# Screening crystals of two elements for a target longitudinal speed of sound

Which of 11 crystals of two elements reaches a longitudinal speed of sound of 6.1 km/s within 0.1 km/s? We answer this by calculating each candidate in turn with PET-OMat-S in UPET.

Previous calculations supply the mean nearest-neighbour distance for each candidate, listed here.

\begin{tabular}{lrr}
\hline
candidate & structure & mean nearest-neighbour distance (Å) \\
\hline
LuRu & CsCl type & 2.88 \\
WO3 & P6/mmm & 1.93 \\
Mg2Ni & I4/mcm & 2.65 \\
MnSe & wurtzite & 2.57 \\
Al3Ga & Cmmm & 2.87 \\
Au7W & Fm-3m & 2.93 \\
NiSi & P2\_13 & 2.36 \\
ZrAl3 & Cu3Au type & 2.91 \\
NiPd & C2/m & 2.54 \\
MnNi7 & Cmmm & 2.48 \\
MgAg3 & Cu3Au type & 2.94 \\
\hline
\end{tabular}

Among crystals of two elements, a larger mean nearest-neighbour distance mostly goes with a lower longitudinal speed of sound, according to earlier results. The search uses this to pick the next candidate.

Our first calculation, on Al3Ga, returns 4.8 km/s.

Too low. The next candidate, MnSe, has a smaller mean nearest-neighbour distance (2.57 Å) and yields 4.0 km/s.

MnSe breaks the rule of thumb, since its result moves away from the target. Other factors besides the mean nearest-neighbour distance matter, so the search continues. Since the value lies below the target, we choose a smaller mean nearest-neighbour distance and calculate WO3 (1.93 Å), which gives 7.2 km/s.

Too high. The next candidate, NiSi, has a larger mean nearest-neighbour distance (2.36 Å) and yields 6.1 km/s.

This crystal meets 6.1 km/s, and the search concludes.